The aim is a crystal among 8 crystals of space group Cmmm whose Young's modulus is 243 GPa, within 4 GPa. The Young's modulus is obtained with rigid-ion Morse in LAMMPS 22 Jul 2025 for one candidate after another.

Earlier calculations give the mean nearest-neighbour distance for every candidate, as listed below.

```
candidate     mean nearest-neighbour distance (Å)
BaSr2Zr2SnO9                               2.2339
TiSiGe2O8                                  1.8725
ZrSiO4                                     1.8456
Mg3ZnO4                                    2.1057
Zr3GeO8                                    1.9869
GeSnO4                                     1.9142
MgZnO2                                     1.9562
Zr2TiSiO8                                  1.8955
```

Earlier results for crystals of space group Cmmm show that those with a larger mean nearest-neighbour distance mostly have a lower Young's modulus. This trend guided the choice of candidates.

First, GeSnO4 is calculated: 346 GPa.

Since the value is above the target, Mg3ZnO4 is chosen for its larger mean nearest-neighbour distance of 2.1057 Å. Its result is 259 GPa.

This is too high, so a crystal with a larger mean nearest-neighbour distance is next: BaSr2Zr2SnO9, at 2.2339 Å. It gives 246 GPa.

This is the crystal that was looked for, and the search ends.